**A crystal with the wanted ionisation energy among films with (100) faces**

Which of the 14 films with (100) faces has an ionisation energy of 5.874 eV, give or take 0.060 eV? I checked one candidate at a time with HSE06 calculations in VASP 6.6.1. For the geometries, I used structures relaxed with PBEsol.

The table below collects the band gap of the candidates from earlier calculations.

```
candidate         crystal structure                   film  band gap (eV)
LiAg2Br3(100)                  Cmmm                  8.4 Å            2.4
Al2GaAs3(100)                 I-4m2                  4.0 Å            2.5
BaAl2Te4(100)                  I422                 16.9 Å            2.4
SiGeSn(100)                    C2/m       12.4 Å, H-capped            1.1
TiO2(100)                  P4_2/mnm                  9.2 Å            3.9
Si3Ge2(100)                    C2/m        9.8 Å, H-capped            1.6
Mg3TeSeS(100)                  Imm2                  8.5 Å            3.0
La2Zn2SbPO2(100)                  –  8 Å, P at the surface            1.4
In2CuPS2(100)                 I-4m2                  8.0 Å            0.8
NbAs(100)                    I4_1md                  3.4 Å            0.2
OsSbSe(100)                  P2_1/c                 11.7 Å            0.5
AlGa4As4P(100)                I-4m2                  6.0 Å            0.8
SiSn(100)                      Imm2        8.4 Å, H-capped            1.7
GaIn2As3(100)                  Imm2                  8.4 Å            1.7
```

The guide here was a trend from earlier results for films with (100) faces, in which a larger band gap mostly comes with a higher ionisation energy. I started with Mg3TeSeS(100), which gave 6.138 eV. Too high, so I picked LiAg2Br3(100), whose band gap of 2.4 eV is smaller. Its result was 5.868 eV. This one fits, and the search ended after two runs.